For YB2 (P6/mmm), we look for the pressure that brings the Grüneisen parameter to 1.07, within 0.01. Each run uses PBEsol in VASP 6.6.1. Here the calculations cover 0, 4, 8 and 12 GPa and no other settings.

Our first try is at 12 GPa, and it comes out at 1.01. Starting at an end of the range, we get a value that is too low. That leaves one direction to search in. 8 GPa comes next and gives 1.07. That is within the tolerance, so we stop here after two runs.